Tuning the density of GeBi2Te2Se2 (R-3m) by pressure

The aim is to determine at which pressure the density of GeBi2Te2Se2 (R-3m) reaches 8.0 g/cm³, within 0.1 g/cm³. This is addressed with calculations at the MS-B86bl level in VASP. Calculations are available only at 0, 2, 4 and 6 GPa.

At 0 GPa, the starting point, the calculation gives 7.7 g/cm³.
So far the result is too low. It is known that pressure raises the density. The search therefore moves to 2 GPa, and the result there is 8.0 g/cm³.
This is within the tolerance of the target, and the search ends here.